Which biaxial strain in the (0001) plane gives Ga2TeSe (P6_3mc) a minimum direct gap of 1.23 eV, allowing 0.03 eV? The answer comes from calculations with r2SCAN+D3(BJ), run in VASP 6.6.1. Runs can only be done at -1.6, -0.8, 0, +0.8 and +1.6 %. Nothing in between is available.

The first run, at 0 %, gives 0.90 eV.

Too low so far, and one run alone gives no direction. At -1.6 %, the second run yields 1.22 eV. The target of 1.23 eV is met within the tolerance, and the search finishes after two runs.